A target lattice parameter a among crystals with the zinc-blende structure

This section describes a search over 9 crystals with the zinc-blende structure. The target is a lattice parameter a of 4.60 Å, with a tolerance of 0.10 Å, and each lattice parameter a is computed with rSCAN in GPAW 26.7.0, one candidate at a time.

Each candidate's mean atomic mass is already available and is shown in the table.

| candidate | mean atomic mass (u) |
|---|---|
| ZnO | 40.69 |
| CuCl | 49.50 |
| InAs | 94.87 |
| GaN | 41.87 |
| PtGe | 133.86 |
| BiTe | 168.29 |
| BiSb | 165.37 |
| AlN | 20.49 |
| BAs | 42.87 |

Earlier results suggest a useful rule for crystals with the zinc-blende structure: those with a higher mean atomic mass mostly have a larger lattice parameter a. The search followed this rule.

First we calculate InAs and obtain 6.10 Å. To bring the value down, we take AlN, which has a lower mean atomic mass (20.49 u). This gives 4.37 Å. A linear estimate from the last two results gives a mean atomic mass of about 30.38 u. The closest remaining candidate is ZnO, at 40.69 u. It gives 4.55 Å. This crystal is the one the search was after. Finding it took three runs in total.